**Finding a crystal with a chosen maximum zone-centre phonon frequency without LO shift among crystals that contain tin**

Which of 10 crystals that contain tin had a maximum zone-centre phonon frequency without LO shift of 513.83 cm⁻¹, within 20.00 cm⁻¹? To find out, we calculated the maximum zone-centre phonon frequency without LO shift of one candidate at a time, using vdW-DF-cx in SIESTA 5.4.2.

The table below lists the mean atomic mass of each candidate, which was already known before the search.

| candidate | mean atomic mass (u) |
|---|---|
| KLaSn2O6 (P4/mmm) | 51 |
| CoNiSn8 (C222) | 107 |
| GeSnPb2 (P-4m2) | 151 |
| LiSnBi (half-Heusler) | 112 |
| TaSn (P6_3/mmc) | 150 |
| GeSnO2 (P4/nmm) | 56 |
| SnS2 (CdI2 type) | 61 |
| ZnSnS2 (P4mm) | 62 |
| SiSn3O8 (R-3) | 43 |
| Li2SnPb (P4/mmm) | 85 |

We used a trend seen in earlier results for crystals that contain tin: those with a higher mean atomic mass mostly had a lower maximum zone-centre phonon frequency without LO shift. This guided which candidate we picked. Our first calculation was for SnS2, which gave 328.28 cm⁻¹. We were below the target. Following the rule of thumb, we tried SiSn3O8, whose mean atomic mass of 43 u is lower. The result was 698.60 cm⁻¹. From a linear estimate through the last two points, the target lay near a mean atomic mass of 52 u. The nearest candidate left was KLaSn2O6, with 51 u. Its result was 725.83 cm⁻¹. Against the rule of thumb, KLaSn2O6 took us further from the target. This showed that the mean atomic mass alone did not decide the result, and the search went on. We were above the target. Following the rule of thumb, we tried GeSnO2, whose mean atomic mass of 56 u is higher. The result was 521.25 cm⁻¹. Its result fell within the tolerance of the target, and we ended the search after four runs.